At what strain along [0001] under uniaxial stress does the uniaxial stress of Al2Cu4Pt (R3m) reach 2.02 GPa, to within 0.20 GPa? In this example we answer that question with EAM calculations in LAMMPS. Runs are possible at -1.6, -0.8, +0.8 and +1.6 %, and at no other settings in between or beyond these.

Our first calculation is at +0.8 %. The result is 1.06 GPa.

With the value currently too low, we can use the fact that more stretching needs more tensile stress. This points us to +1.6 %, which gives 2.02 GPa. That falls within the tolerance, and the search is complete.